We want to find the biaxial strain in the (10-10) plane that brings the minimum direct gap of ZnS (wurtzite) to 2.68 eV, with a tolerance of 0.02 eV, using revPBE+D3 calculations in SIESTA. The setting cannot be varied freely here, because results can be obtained at -1, 0, +1 and +2 % and at no other values.

At 0 %, the starting point, the result is 2.65 eV. This is too low, and a single run does not tell us which way to go, so we make a second run at -1 %. It gives 2.69 eV. That is close enough to 2.68 eV to meet the tolerance, and the search is therefore finished. By interpolation between the runs, the exact target of 2.68 eV corresponds to about -0.75 %.